### Identifying a crystal with a prescribed maximum zone-centre phonon frequency without LO shift among crystals of two elements

Calculations with vdW-DF-cx in SIESTA are used to find, among 11 crystals of two elements, a crystal with a maximum zone-centre phonon frequency without LO shift of 151.20 cm⁻¹, within 20.00 cm⁻¹. The candidates are treated one at a time.

Each candidate is listed below together with its mean atomic mass, which is already known.

```
candidate             mean atomic mass (u)
AgPt (P4/nmm)                        151.5
TiO2 (fluorite)                       26.6
CaAl2 (P6/mmm)                        31.3
TiSe2 (CdI2 type)                     68.6
PtSe2 (CdI2 type)                    117.7
TlBi2 (P6/mmm)                       207.4
In2Ge (antifluorite)                 100.8
LaAu3 (Fm-3m)                        182.5
CuSn (NiAs type)                      91.1
TiO2 (P4_2/nmc)                       26.6
HfCd2 (cubic Laves)                  134.4
```

Among crystals of two elements, a higher mean atomic mass has generally been found to accompany a lower maximum zone-centre phonon frequency without LO shift in earlier results. The selection of candidates is guided accordingly.

Starting with TiO2 (P4_2/nmc), the calculated maximum zone-centre phonon frequency without LO shift is 679.21 cm⁻¹. To lower the result, a candidate with a higher mean atomic mass is selected, namely TlBi2 (207.4 u). It yields 77.95 cm⁻¹. The straight line defined by the last two results reaches the target at a mean atomic mass of approximately 185.4 u. The next calculation is therefore made for LaAu3, whose mean atomic mass of 182.5 u is closest, and gives 146.28 cm⁻¹. The deviation from the target lies within the tolerance. This crystal is accordingly the one sought, found after three runs.